The target here is a minimum direct gap of 3.925 eV for MgZnO2 (R3m), accepted within 0.010 eV. Runs at different values of the thickness of a film with (11-20) faces are calculated with HSE06@PBE in GPAW 26.7.0 until one meets it. The calculations start from structures that were relaxed earlier with PBEsol. No run can be made at settings other than 4.9, 6.5, 8.1 and 9.7 Å.

A first run is made at 6.5 Å. It gives 3.883 eV. That is lower than needed. To find out which way to go, a second run is made at 8.1 Å, with the result 3.783 eV. The result moved away from the target. The search therefore turns to the other side, at 4.9 Å, which gives 3.923 eV. This result is within the tolerance, so the search ends here.